At which biaxial strain in the (0001) plane does the volume per atom of Na2PdC2 (P-3m1) reach 17.39 Å³, within 0.07 Å³? I answer this with PBEsol calculations in CP2K 2026.2. I can run calculations only at the following settings: -2, -1, +1 and +2 %.

Starting at +2 %, I get 18.82 Å³.

My current result is too high, and stretching a crystal usually gives it more volume. I therefore chose +1 % and obtained 18.47 Å³.

A straight line through the last two runs reaches the target at about −2.1 %. The nearest available setting is −2 %, which gives 17.43 Å³.

−2 % gives 17.43 Å³, which is close enough to 17.39 Å³. That completes the search in three runs.

All runs from this brief appear below in the order in which they were made.

```
strain (%)  volume per atom (Å³)
2                          18.82
1                          18.47
−2                         17.43
```